To find which of 11 crystals of space group Fm-3m has a minimum direct gap of 2.9 eV within 0.3 eV, I calculated the minimum direct gap for one candidate at a time with G0W0@PBEsol in VASP. The crystal structures were relaxed beforehand with r2SCAN, not with the method used for these values. The mean atomic mass of each candidate, known in advance, is listed here.

```
candidate  mean atomic mass (u)
Ba2HfTiO6                 59.70
Cs2SnF6                   55.39
Ba2TiSnO6                 53.72
NaPF6                     20.99
Na3InF6                   29.78
ZrTiSn2O6                 47.25
K2TaNbO6                  44.80
K2PtBr6                   83.63
Na3TlF6                   38.73
Cs3As                    118.41
Na3GaF6                   25.27
```

Looking at earlier results for crystals of space group Fm-3m, the ones with a higher mean atomic mass mostly show a smaller minimum direct gap, so the mean atomic mass serves as a guide in the choice.

For Na3InF6, the first one tried, the minimum direct gap is 8.8 eV. To bring the value down, the next candidate needs a higher mean atomic mass. That is K2PtBr6, with 83.63 u, which gives 2.9 eV. So this crystal is the one, found after two runs.